# Adjusting the pressure to set the volume per atom of Ti7C3N4 (I4mm)

We look for the pressure that brings the volume per atom of Ti7C3N4 (I4mm) to 9.43 Å³, with a tolerance of 0.01 Å³. The calculations use GFN1-xTB as implemented in tblite. The calculations are limited to a fixed set of settings, namely 0, 1.5, 3 and 4.5 GPa.

Our first run is at 0 GPa and gives 9.49 Å³.

So far the value is too high. Since pressure lowers the volume per atom, the next run moves to the side that this points to, with 1.5 GPa, and gives 9.43 Å³. This meets the tolerance, and the search ends here, having taken two runs in total.